Which biaxial strain in the (001) plane brings the mean nearest-neighbour distance of SiSn2Pb (Pmm2) to 2.6949 Å within 0.0010 Å? Runs with MACE-MPA-0 in MACE answer this. Calculations exist for -1.5, -0.75, 0, +0.75 and +1.5 % and for no other settings.

We start at 0 %. The result is 2.7048 Å. So far the result is too high. We know that stretching a crystal usually moves its atoms apart. This points to −0.75 %, which gives 2.6998 Å. A straight line through the last two points gives about −1.49 %. The nearest available setting is −1.5 %. It yields 2.6948 Å. This lies within the tolerance of the target. The search took three runs.